A crystal with a mean nearest-neighbour distance of 2.441 Å, within 0.030 Å, was searched for among 11 crystals that contain selenium. To this end, the mean nearest-neighbour distance was computed with VASP, using PBEsol, for one candidate at a time. The mean atomic mass of each candidate, which is already known, is listed in the following table.

```
candidate     structure  mean atomic mass (u)
Zn3Te2Se           C222                  88.4
BaCoSeO            Cmcm                  72.8
ZrCu2PbSe4           Pm                  92.7
Zn3Sn2Te4Se          Cm                 102.3
Ga4In4TeSe6S       Amm2                  85.7
Mg3Zn3Se5S           Cm                  58.0
Pb5SeS4            C2/m                 124.3
Ca4Sb2Se          P-6m2                  69.0
GaInCu2Se4          I-4                  78.4
CoHSe2             Cmcm                  54.5
SnPb3TeSe2S        Pmmm                 132.2
```

Candidates were selected with the help of earlier results for crystals that contain selenium, which show that a higher mean atomic mass mostly coincides with a larger mean nearest-neighbour distance.

For Zn3Sn2Te4Se, the first candidate, the mean nearest-neighbour distance was calculated as 2.622 Å. This result is too high, so a crystal with a lower mean atomic mass was chosen next: Zn3Te2Se, whose mean atomic mass is 88.4 u. It gave 2.523 Å. Fitting a straight line to the last two results pointed to a mean atomic mass of about 76.9 u. Next was GaInCu2Se4, with 78.4 u, the nearest available. Result: 2.423 Å. A value of 2.423 Å was found for GaInCu2Se4, which meets the target. The search thus required three runs.